The aim was to find the strain along [1-100] under uniaxial stress that brings the Fermi velocity of VAsBr (P3m1) to 2.247 ×10⁵ m/s, within 0.030 ×10⁵ m/s. The calculations used PBE+D3(BJ) in GPAW 26.7.0. Only the settings -2, -1, 0, +1 and +2 % can be computed.

The starting point was -2 %, which gave 2.421 ×10⁵ m/s. Starting at the limit of the range, the first run gave too high a value. The remaining settings all lie on one side of it. Of these, 0 % comes next. Its run gives 2.228 ×10⁵ m/s.

This meets the tolerance. In total, the search required two runs. From interpolation between the runs, exactly 2.247 ×10⁵ m/s corresponds to about -0.20 %.